The aim here is to find the biaxial strain in the (100) plane at which the density of CuAu7 (C2/m) reaches 17.58 g/cm³, to within 0.02 g/cm³. This was done with calculations using PBEsol in GPAW 26.7.0. Only a fixed set of settings was available for the calculations, namely 0, +1, +2 and +3 %, so the answer has to be one of these.

The first run, at +2 %, gives 17.69 g/cm³.

It is known that stretching a crystal usually lowers its density. As the result up to this point was too high, this pointed towards +3 %, which gave 17.57 g/cm³.

Since this is within the tolerance, the search stopped at this point, having taken two runs.

Interpolation between the runs places exactly 17.58 g/cm³ at about +2.92 %.